## Worked example: choosing from crystals that contain platinum by phonon-limited resistivity at 300 K

The task is to find, among 10 crystals that contain platinum, a crystal whose phonon-limited resistivity at 300 K is 25.22 μΩ cm within 0.70 μΩ cm. Each candidate is calculated in turn with PBEsol, using the unnamed plane-wave code. We begin with the Drude plasma energy of each candidate, known from previous calculations and set out below.

```
candidate   structure  Drude plasma energy (eV)
NiCu2Pt        P4/mmm                      6.03
PtRh           P4/nmm                      7.57
MgTaPt2        P4/mmm                      5.77
PtGe2            Pnnm                      4.32
Al2PtMo        P4/mmm                      4.69
Cu2Pt       CdI2 type                      7.24
LuPt3      Cu3Au type                      4.91
PtRh3          I4/mmm                      8.96
PtSb        NiAs type                      6.48
PtIrWMo          Pmmm                      6.24
```

Previous results for crystals that contain platinum suggest that a higher Drude plasma energy generally accompanies a lower phonon-limited resistivity at 300 K. The choice of candidate is guided by this.

We begin with LuPt3, and its phonon-limited resistivity at 300 K is found to be 14.43 μΩ cm. Since the value is too low, we choose PtGe2, with a lower Drude plasma energy of 4.32 eV, and obtain 24.85 μΩ cm. This is the crystal that meets the target of 25.22 μΩ cm, and we stop after two runs.